### Finding the biaxial strain in the (10-10) plane at which InSe (R3m) reaches a target density

Find the biaxial strain in the (10-10) plane at which InSe (R3m) has a density of 5.46 g/cm³, within 0.02 g/cm³. The runs use HSE06+D3 in VASP. We may compute the crystal at -2.4, -1.2, 0, +1.2 and +2.4 % and at no other setting.

Start at 0 %: the result is 5.35 g/cm³. With the value too low and given that stretching a crystal usually lowers its density, the search moves to -1.2 %. Result: 5.45 g/cm³. This lies within the tolerance, so the search ends after two runs.